Among 14 crystals that contain aluminium, a crystal with a Debye temperature of 466.3 K (tolerance 10.0 K) was sought. Each candidate was calculated in turn with PET-MAD-S 1.6 in UPET 0.3.1. Previously calculated mean nearest-neighbour distances of the candidates are listed below.

\begin{tabular}{lr}
\hline
candidate & mean nearest-neighbour distance (Å) \\
\hline
Al2CuAgTe4 (P1) & 2.594 \\
Al3GaSb3As (Pm) & 2.575 \\
Al3In3Sb2AsP3 (Amm2) & 2.509 \\
ScAlGa2S6 (R3) & 2.403 \\
MgAlInTe2S2 (C2) & 2.435 \\
Cs2NaAlCl6 (Fm-3m) & 2.652 \\
ScAl2GaS6 (R3) & 2.396 \\
Al2GaBi2P (Imm2) & 2.511 \\
ScAlIn2N4 (P3m1) & 2.037 \\
Al2GaP3 (Imm2) & 2.367 \\
AlGa3Bi2SbP (Cm) & 2.527 \\
TiAl2Ag (P-6m2) & 2.785 \\
AlGaInSb3 (P3m1) & 2.694 \\
AlCuPt2 (I-4m2) & 2.640 \\
\hline
\end{tabular}

Previous results for crystals that contain aluminium had shown that a larger mean nearest-neighbour distance was mostly accompanied by a lower Debye temperature, and the next pick was based on this.

The search started with MgAlInTe2S2, which gave 225.1 K. Since the value fell short of the target, ScAlIn2N4 was chosen for its smaller mean nearest-neighbour distance of 2.037 Å. The result was 467.4 K. The requirement was met, and no further crystals were examined.